Pressure required for a given lattice parameter a of ZrTaSiGe (Pmmm)

Calculations with PBE in GPAW are used to find the pressure that gives ZrTaSiGe (Pmmm) a lattice parameter a of 3.739 Å, with a tolerance of 0.003 Å. Runs are available at 0, 4, 8 and 12 GPa and at no intermediate or further settings.

The first run, at 0 GPa, gives 3.780 Å. The result so far is too high. Since pressure usually shortens the lattice parameters, the next run used 4 GPa, which gave 3.757 Å.

A linear estimate from the last two results gives about 7.1 GPa. The closest setting that can be used is 8 GPa, and it gives 3.737 Å. This is within the tolerance, so the search ends after three runs.